The band gap of 11 crystals that contain tellurium is calculated one by one with HISS+SOC in the unnamed code until one comes to 2.21 eV within 0.09 eV. The crystal structures were relaxed beforehand with r2SCAN. Each candidate with its known mean atomic mass:

| candidate | structure | mean atomic mass (u) |
|---|---|---|
| AlAgTe2 | I-42d | 97.5 |
| ZnTe | R3m | 96.5 |
| HgPbTeSe | Pmm2 | 153.6 |
| Al2CuAgTe4 | I-4 | 92.0 |
| HgPbTe2 | P-4m2 | 165.7 |
| MgZn2Te3 | Cmc2_1 | 89.6 |
| Cu2HgGeTeSeS2 | Cm | 83.9 |
| ZnCd2Te3 | P3m1 | 112.2 |
| Mg3Be2CdTe6 | Cm | 80.7 |
| Mg2ZnCd2Te5 | R3m | 97.7 |
| Hg2Pb2TeSe3 | Fmm2 | 147.5 |

The candidates are crystals that contain tellurium. Earlier results for crystals that contain tellurium indicate that a higher mean atomic mass mostly comes with a smaller band gap, and this guides which candidate is tried.

Hg2Pb2TeSe3 comes first and gives 0.69 eV. Too low: the search moves to a lower mean atomic mass, choosing Mg2ZnCd2Te5 (97.7 u). The result is 1.97 eV. By linear estimate from the last two results, the target lies near a mean atomic mass of 88.4 u. The closest remaining candidate, MgZn2Te3 at 89.6 u, gives 2.58 eV. A straight line through the last two results puts the target at a mean atomic mass of about 94.5 u. ZnTe comes nearest among those left (96.5 u) and gives 2.32 eV. Drawing a straight line through the last two results gives a mean atomic mass near 99.4 u. AlAgTe2, with 97.5 u, is the closest left and gives 2.25 eV. This crystal is the one that was looked for. No further candidates are checked.